### The band gap across crystals of space group C2/m that contain sulfur: a search for one value

Which of 12 crystals of space group C2/m that contain sulfur has a band gap of 0.863 eV, within 0.050 eV? We calculate the band gap with r2SCAN+D3(BJ) in GPAW 26.7.0, one candidate at a time. We already know the volume per atom of each candidate from previous calculations. The values are as follows.

| candidate | volume per atom (Å³) |
|---|---|
| W2Se3S | 19.843 |
| ZnPS3 | 19.592 |
| PtSnS4 | 21.044 |
| W2TeS3 | 19.723 |
| ZrSeS | 24.067 |
| Zr2Hf3S10 | 22.436 |
| HfTeS | 27.121 |
| MoSeS | 19.200 |
| Hf2SnS6 | 22.684 |
| Hf2VTe2S4 | 24.943 |
| ZrSn2S6 | 22.937 |
| Hf3Te2Se2S2 | 26.357 |

Earlier results on crystals of space group C2/m that contain sulfur point to a trend: where the volume per atom is larger, the band gap is mostly smaller. This trend guides the choice. First we calculate ZrSn2S6, which gives a band gap of 0.969 eV. We need a lower value, so we choose ZrSeS, with a larger volume per atom of 24.067 Å³. Its result is 0.884 eV. So this is the crystal we want. The search takes two runs in total.